# Locating a prescribed defect formation energy among lead vacancies

A search was undertaken among 10 lead vacancies for a defect formation energy of 3.4 eV, within 0.2 eV. Candidates are treated individually, with PBE in Quantum ESPRESSO. The table below records the outward shift of the neighbours of the candidates, taken from earlier calculations.

```
candidate,crystal structure,defect,mean outward shift of neighbours (Å)
PbTe,rock salt,"Pb vacancy, cell of 31 atoms",0.03
PbGeO3,R3c,"Pb vacancy, cell of 29 atoms",0.04
SiGe2Pb3,P3m1,"Pb vacancy (next to 4 Ge), cell of 23 atoms",-0.91
BaCa2PbO,P4/mmm,"Pb vacancy, cell of 29 atoms",0.01
ZrTiPb2O6,P4mm,"Pb vacancy (site 2 of 2), cell of 29 atoms",0.07
KPb2,cubic Laves,"Pb vacancy, cell of 23 atoms",0.00
Ta6InPb,Pm-3,"Pb vacancy, cell of 31 atoms",-0.15
PbTiO3,P4mm,"Pb vacancy, +0.5% biaxial strain in the (001) plane, cell of 29 atoms",0.10
PbS,I4/mmm,"Pb vacancy, +2.25% biaxial strain in the (001) plane, cell of 31 atoms",0.11
ZrHfPb2O6,R3m,"Pb vacancy (site 2 of 2), cell of 29 atoms",0.16
```

The choice among the candidates draws on earlier results for lead vacancies, in which those with a larger outward shift of the neighbours mostly also have a higher defect formation energy. The first candidate is the Pb vacancy in ZrTiPb2O6, whose defect formation energy comes out as 4.6 eV. The result lies above the target. Accordingly, the Pb vacancy in Ta6InPb was selected, whose outward shift of the neighbours of -0.15 Å is smaller. Its calculation yielded 2.6 eV. The last two results, taken on a straight line, point to an outward shift of the neighbours of approximately -0.06 Å. This is best matched among the remaining crystals by the Pb vacancy in KPb2, with 0.00 Å. The result was 0.5 eV. The outcome for the Pb vacancy in KPb2 departs from the rule of thumb, as it moved away from the target. This shows that outward shift of the neighbours alone does not decide the matter. The search goes on. Because the result is too low, a candidate with a larger outward shift of the neighbours followed, namely the Pb vacancy in PbGeO3 with 0.04 Å. The calculated value is 3.5 eV. This identifies the crystal sought, and no further candidates need to be examined.